I ran HSE06@PBE in GPAW to find the biaxial strain in the (10-10) plane at which ZnGeO3 (R-3) reaches a band gap of 3.951 eV. The tolerance was 0.009 eV. The crystal structures had been relaxed beforehand with PBE, a different method from the one used here. The runs are limited to -1, -0.5, 0, +0.5 and +1 %.

I started at 0 %. That gives 3.861 eV. The result falls short of the target. One run can't tell me which way to move, so I tried +0.5 % as well. It came out at 3.818 eV. The linear estimate from the last two runs is about -1.05 %. I used -1 %, the closest setting, and got 3.948 eV. That is close enough to the target of 3.951 eV, and I stopped there.